Question: at which strain along [0001] under uniaxial stress does the effective electron mass of SrCa2P2O8 (R-3m) reach 1.55 mₑ, within 0.01 mₑ? Calculations with r2SCAN in VASP answer it. Runs are possible only at the following settings: 0, +1.2, +2.4 and +3.6 %.

Starting at 0 %, the result is 1.49 mₑ. An extreme setting was tried first, and its value is too low. The search therefore moves to the remaining side, starting with +1.2 %, which yields 1.52 mₑ. The last two runs give a linear estimate of about +2.4 %. At +2.4 %, the nearest available setting, the result is 1.55 mₑ. That is within the tolerance. The search stops here, after three runs.